### Finding the shear strain between [11-20] and [0001] that gives GeSn2Se3 (P-3m1) the wanted mean nearest-neighbour distance

Calculations with UPET 0.3.1 at the PET-MAD-S 1.6 level are employed to determine the shear strain between [11-20] and [0001] at which the mean nearest-neighbour distance of GeSn2Se3 (P-3m1) equals 2.8995 Å within 0.0040 Å. It should be kept in mind that the available settings are limited to 0, +1.5, +3 and +4.5 %.

Starting at +1.5 %, one obtains 2.9108 Å.

Being too high, the value calls for a second run to find the direction, and at +4.5 % this yields 2.8753 Å.

Drawing a straight line through the last two points suggests roughly +2.5 %, so the run is made at the nearest setting, +3 %, which yields 2.8930 Å.

The target of 2.8995 Å falls between the results for +1.5 % and +3 %, two neighbouring settings, and since neither is within the tolerance, the search concluded without a match. The closest result is that of +3 %, at 2.8930 Å, while a straight line between the two points meets the target at about +2.5 %.